Among 10 crystals of space group Cc, we look for one with a formation energy of -0.21 eV/atom, within 0.04 eV/atom. The formation energy is calculated with PBEsol using Quantum ESPRESSO, for one candidate after another. The following table lists the candidates together with their mean atomic mass, which is already known.

| candidate | mean atomic mass (u) |
|---|---|
| In3AsP2 | 80 |
| TiGeN2O | 33 |
| Ga3SbAs2 | 80 |
| Al2GaP3 | 36 |
| Ga3AsP2 | 58 |
| GaBTeO2 | 48 |
| SrLa2P2Cl2 | 71 |
| Zn3AlGaN4 | 39 |
| AlGa2N3 | 35 |
| Al3AsP2 | 36 |

The choice is guided by earlier results for crystals of space group Cc. In these, a higher mean atomic mass mostly comes with a higher formation energy.

First we calculate TiGeN2O and obtain -1.25 eV/atom.

As the value falls short of the target, a crystal with a higher mean atomic mass is chosen next. This is SrLa2P2Cl2, at 71 u, and the result is -1.80 eV/atom.

The rule of thumb does not hold for SrLa2P2Cl2, whose result lies further from the target. Clearly more than the mean atomic mass counts here, and we continue. As the value falls short of the target, a crystal with a higher mean atomic mass is chosen next. This is In3AsP2, at 80 u, and the result is -0.20 eV/atom.

Since the result lies within the tolerance of the target, this is the crystal we were searching for.